The aim is to find, among 9 crystals that contain caesium, one with a band gap of 1.520 eV to within 0.080 eV. Candidates are calculated one after another using PBEsol in VASP 6.6.1. Values of the formation energy, taken from earlier calculations, are shown for every candidate in the table.

```
candidate     structure  formation energy (eV/atom)
CsFe2SiAs          I4mm                     -0.1290
CsLiSe2        P6_3/mmc                     -0.6756
CsPbCl3            Amm2                     -1.5554
CsCu2Cl3           Cmcm                     -1.0015
Cs2Ag8Te3Se3       Pmm2                     -0.2900
Cs2InAgBr6        Fm-3m                     -1.2920
CsNa2Sb         Heusler                     -0.3862
CsAsH2O4         P2_1/m                     -1.4473
CsKGe2Cl6        P4/mmm                     -1.3482
```

Guided by earlier results for crystals that contain caesium, in which a higher formation energy mostly came with a smaller band gap, the search picks its candidates accordingly.

First in line is CsNa2Sb. Its calculated band gap is 0.698 eV. Too low a result leads to CsLiSe2, a candidate with a lower formation energy (-0.6756 eV/atom). The calculation gives 1.026 eV. A linear estimate puts the target at a formation energy of about -1.1115 eV/atom. Of the remaining crystals, CsCu2Cl3 is nearest, at -1.0015 eV/atom, and it yields 1.938 eV. The search ended without a match. Based on the results gathered and the rule that guided the search, the wanted crystal was expected to have a formation energy between -1.0015 eV/atom and -0.6756 eV/atom, yet none of the untried candidates fell within that range. The closest result was that of CsCu2Cl3, at 1.938 eV.